The target here is a density of 4.37 g/cm³ for ZrWO5 (I4mm), accepted within 0.01 g/cm³. Runs at different values of the pressure are calculated with PBEsol in Quantum ESPRESSO 7.5 until one meets it. No run can be made at settings other than 0, 1.5, 3, 4.5 and 6 GPa.

The starting point is 0 GPa, and the result there is 4.32 g/cm³. Because pressure raises the density, and the value so far is too low, the workflow moves to 3 GPa. This run gives 4.42 g/cm³. From the last two runs, a linear estimate puts the target at about 1.5 GPa. The run is made at 1.5 GPa, the nearest available setting, and gives 4.37 g/cm³. That is close enough to the target of 4.37 g/cm³, and the search stops after three runs.